The aim is to find the biaxial strain in the (0001) plane at which the maximum zone-centre phonon frequency without LO shift of GaInSbP (P3m1) equals 305.99 cm⁻¹ to within 0.70 cm⁻¹. I use PBE calculations carried out with VASP. I could only run calculations at -2.4, -1.2, 0, +1.2 and +2.4 %, so the answer is restricted to these settings.

I begin at 0 %, where I find 311.68 cm⁻¹.

Since the result is too high and one run does not indicate the direction, I add a run at +1.2 %, which gives 308.57 cm⁻¹.

A straight line through the last two runs reaches the target at about +2.2 %. The nearest available setting is +2.4 %, which gives 305.96 cm⁻¹.

The result agrees with 305.99 cm⁻¹ within the tolerance, which concluded the search. In total I made three runs.